## Searching crystals of the CsCl type for a target bulk modulus

Among 12 crystals of the CsCl type, we look for a bulk modulus of 221.0 GPa within 7.0 GPa, computing each candidate with PBE in the unnamed code. The following table gives the volume per atom of the candidates, as obtained in earlier calculations.

```json
[
  {"candidate": "ScAl", "volume per atom (Å³)": 19.3},
  {"candidate": "MoSb", "volume per atom (Å³)": 18.3},
  {"candidate": "MnCo", "volume per atom (Å³)": 11.6},
  {"candidate": "NbCo", "volume per atom (Å³)": 14.7},
  {"candidate": "AlRh", "volume per atom (Å³)": 13.5},
  {"candidate": "YMg", "volume per atom (Å³)": 27.5},
  {"candidate": "YZn", "volume per atom (Å³)": 22.9},
  {"candidate": "TaMo", "volume per atom (Å³)": 16.8},
  {"candidate": "TiRu", "volume per atom (Å³)": 14.6},
  {"candidate": "LaZn", "volume per atom (Å³)": 26.7},
  {"candidate": "FeMo", "volume per atom (Å³)": 13.6},
  {"candidate": "LiHg", "volume per atom (Å³)": 18.6}
]
```

Among crystals of the CsCl type, a larger volume per atom has mostly gone together with a lower bulk modulus in earlier results, and the search makes use of this. We start with MoSb. The calculation gives 161.4 GPa. The result lies below the target. We move to a smaller volume per atom and choose TiRu (14.6 Å³), which yields 214.7 GPa. The value meets the target of 221.0 GPa within the tolerance, so this crystal is the one we want.